The question is at which strain along [010] under uniaxial stress the volume per atom of NbVO4 (Pmma) reaches 18.630 Å³, within 0.020 Å³. Calculations with MACE-MPA-0 in MACE answer it. The permitted settings are -3, -1.5, 0, +1.5 and +3 %. Runs at other settings are not possible.

Run one is at 0 %. It gives 18.712 Å³.
It is known that stretching a crystal usually gives it more volume. The value reached so far is too high. The next run therefore uses -3 %. Its result is 18.554 Å³.
A straight line through the two latest points reaches the target at roughly -1.6 %. The setting -1.5 % comes closest. The run there gives 18.628 Å³.
The tolerance is met. The search is complete after three runs.

The table below lists all runs in the order in which they were made.

```
strain (%)	volume per atom (Å³)
0	18.712
-3	18.554
-1.5	18.628
```